This entry searches for the pressure at which the volume per atom of ZnSnO2 (P4mm) is 15.56 Å³, allowing 0.10 Å³. PBE+D3(BJ) calculations in Quantum ESPRESSO supply the values. For reference, the settings that can be run are 0, 2, 4 and 6 GPa. Values in between cannot be computed directly.

The run at 0 GPa comes out at 16.81 Å³.

The value so far is too high. Since pressure lowers the volume per atom, the next run moves to 4 GPa, which gives 14.84 Å³.

Linearly, the last two runs point to about 2.5 GPa. The run at 2 GPa, as close as the settings allow, gives 15.60 Å³.

This meets the target of 15.56 Å³ within the tolerance, which ends the search.